**Search for a target effective electron mass among crystals of space group P4/mmm**

We search 10 crystals of space group P4/mmm for an effective electron mass of 0.89 mₑ, allowing a tolerance of 0.01 mₑ. Each candidate is treated individually with Quantum ESPRESSO 7.5 at the TPSS level. All calculations were performed on structures previously relaxed at the r2SCAN level.

Earlier calculations provide the band gap for every candidate, as summarised in the following table.

```
candidate  band gap (eV)
RbKH2                3.3
SrHfAl2O6            2.3
Ba2ZrTiO6            2.5
SrTiAl2O6            0.5
CsRbH2               2.6
LaScAl2O6            2.2
RbNaH2               2.4
RbLiH2               2.2
SrZrAl2O6            1.9
Ba2HfTiO6            2.6
```

As earlier results for crystals of space group P4/mmm show, candidates whose band gap is larger usually have an effective electron mass that is smaller. The search is steered by this trend. The search starts with SrZrAl2O6, which gives 0.60 mₑ. The result being too low, the search proceeds to SrTiAl2O6, whose band gap of 0.5 eV is smaller. It returns 0.89 mₑ. Accordingly, this is the crystal in question, and the search ends here.